We search 9 films with (11-20) faces for an ionisation energy of 3.8 eV. The tolerance is 0.1 eV. Candidates are calculated one at a time with r2SCAN+SOC in the unnamed plane-wave code. The atomic positions and cells had already been relaxed with r2SCAN. The band gap of every candidate is known from earlier calculations. Here they are.

| candidate | crystal structure | film | band gap (eV) |
|---|---|---|---|
| HgGeS(11-20) | P3m1 | 5.3 Å | 1.26 |
| InP(11-20) | wurtzite | 10.4 Å | 1.65 |
| InCdSbS(11-20) | R3m | 4.4 Å | 2.23 |
| CuSiAsS(11-20) | R3m | 9.4 Å | 0.43 |
| CuGeAsSe(11-20) | R3m | 3.9 Å | 1.11 |
| Sr2Au2AsP(11-20) | P-6m2 | 11.0 Å | 0.19 |
| Ge3Sn(11-20) | P3m1 | 8.3 Å, H-capped | 1.33 |
| BaHfAs2(11-20) | R-3m | 4.0 Å | 1.31 |
| SrCuAs(11-20) | P6_3/mmc | 6.3 Å | 0.45 |

We know something from earlier results. In films with (11-20) faces, the ionisation energy is mostly higher when the band gap is larger. The search uses this.

The first candidate is CuSiAsS(11-20). Its ionisation energy comes out as 5.2 eV.

Too high. The next choice is Sr2Au2AsP(11-20), whose band gap is smaller, at 0.19 eV. Its result is 3.8 eV.

This crystal is the one sought. The search took two runs.